Using strain along [001] under uniaxial stress to steer Ba2AgSbO6 (I4/m) toward a chosen volume per atom

At which strain along [001] under uniaxial stress does the volume per atom of Ba2AgSbO6 (I4/m) reach 14.43 Å³, within 0.02 Å³? We answer this with HSE06 calculations in the unnamed code. Only the settings -2.4, -1.2, 0, +1.2 and +2.4 % are available, so the search is limited to these values.

Run one is at 0 %. It gives 14.51 Å³. So far the result is too high. We know that stretching a crystal usually gives it more volume, so the next run uses -1.2 %. It gives 14.43 Å³. The value lies within the tolerance of the target, so no further runs are needed.